### Finding the biaxial strain in its plane that gives PtSe2 (single layer) its target mean nearest-neighbour distance

The question for PtSe2 (single layer) is at which biaxial strain in its plane its mean nearest-neighbour distance reaches 2.537 Å, within 0.001 Å. We are answering it with PBE calculations in GPAW. For now, the set of settings we can run is limited to -2, -1, 0, +1 and +2 %.

The first run, at 0 %, gives 2.529 Å. Our current value is too low, and stretching a crystal usually moves its atoms apart. That tells us which side to search, so the next setting was +1 %, giving 2.537 Å. That is within the tolerance, so the search ends here after two runs.